At what pressure does the minimum direct gap of AlP (wurtzite) come to 3.318 eV, within 0.009 eV? The runs below, done with G0W0@PBE in ABINIT, answer this. The structures used here come from an earlier relaxation with PBEsol, not with the method used for these values. Keep in mind that we can run it at 0, 1, 2, 3 and 4 GPa, and at no other setting.

I started at 2 GPa, which gave 3.388 eV. That is too high, and from one run alone it isn't clear which way to go, so the second run was at 4 GPa. It gave 3.464 eV. A straight line through the last two runs reaches the target at about 0.2 GPa. The nearest setting available is 0 GPa, which gave 3.302 eV. The results at 0 GPa and 2 GPa bracket the target, so the next run was at 1 GPa. It gave 3.347 eV. Neither 0 GPa nor 1 GPa gives a result within the tolerance, although they are neighbouring settings and 3.318 eV lies between their results. Of the two, 0 GPa comes closest, at 3.302 eV. Drawing a straight line between the two results puts the target at about 0.4 GPa.